# Tuning the maximum zone-centre phonon frequency without LO shift of SiGe (Pmma) through the biaxial strain in the (100) plane

Our question concerns SiGe (Pmma): what biaxial strain in the (100) plane brings its maximum zone-centre phonon frequency without LO shift to 447.29 cm⁻¹, give or take 2.00 cm⁻¹? To find out, we run GFN1-xTB calculations in tblite 0.8.0. For this task, the runs have been set up at -2.4, -1.2, 0, +1.2 and +2.4 % and at no other settings.

The first calculation, at 0 %, yields 433.97 cm⁻¹. The result falls short of the target. To find out which way to move, we need a second run, at +2.4 %, and this one gives 416.01 cm⁻¹. Because the result moved away from the target, we switch to the opposite side and run at −2.4 %, which gives 446.08 cm⁻¹. This lies within the tolerance of the target, so the search ends here.